Here the goal is a strain normal to the plane of 1.36 % for Sc4Ga2PtIr (R-3m), within 0.10 %, and the setting to vary is biaxial strain in the (0001) plane. All runs use PBEsol in Quantum ESPRESSO. The available runs are at -1.6, -0.8, +0.8 and +1.6 %, and computing at any other setting was not possible.

At −0.8 %, the first calculation comes out at 0.64 %. So far the result is too low, and a crystal that is stretched in a plane usually gets thinner across it. That points to −1.6 %, and running it gave 1.38 %. This one is within tolerance: 1.38 % at −1.6 %. That makes two runs in all. To hit 1.36 % exactly, interpolation between runs suggests about −1.578 %.